This section locates the biaxial strain in the (0001) plane at which the calculated density of MgZnSe2 (P6_3mc) equals 4.064 g/cm³, within 0.009 g/cm³. All runs use PET-MAD-S 1.6 in UPET. No setting other than 0, +1.2, +2.4 and +3.6 % can be sampled.

The search begins at +1.2 %, with a result of 4.126 g/cm³.
The value obtained so far is too high. It is known that stretching a crystal usually lowers its density, so the search moves to +2.4 % and obtains 4.063 g/cm³.
The result is close enough to the target of 4.064 g/cm³, so no further runs are needed.